We look for a crystal with a band gap of 3.1 eV, allowing 0.1 eV. There are 14 candidates, all crystals of space group R3m. The calculations use HSE03 in the unnamed plane-wave code, one candidate at a time. Relaxation of the structures was done earlier, with PBEsol.

The table below gives the known mean atomic mass of each candidate.

| candidate | mean atomic mass (u) |
|---|---|
| AlGa4N5 | 37.6 |
| Ga2AsP | 61.3 |
| Y2ScInN4 | 49.2 |
| Si9Ge5 | 44.0 |
| In2AsP | 83.9 |
| Al3InSb3As | 79.5 |
| Ga5As3P2 | 63.5 |
| Al2AsP | 40.0 |
| Sc2AlIn2N5 | 41.7 |
| AlIn3Sb3As | 101.5 |
| Ag4Bi4Se7S | 115.8 |
| AlGa4Sb5 | 91.5 |
| Sn4TeSeS6 | 72.8 |
| AlIn6Sb4P3 | 92.6 |

We choose by mean atomic mass. For crystals of space group R3m, a higher mean atomic mass has mostly gone with a smaller band gap. The calculation for Sc2AlIn2N5 comes first. It gives a band gap of 2.8 eV. Too low. Next is AlGa4N5, whose mean atomic mass is lower (37.6 u). The result is 3.1 eV. The result meets 3.1 eV. This is the crystal we sought, found after two runs.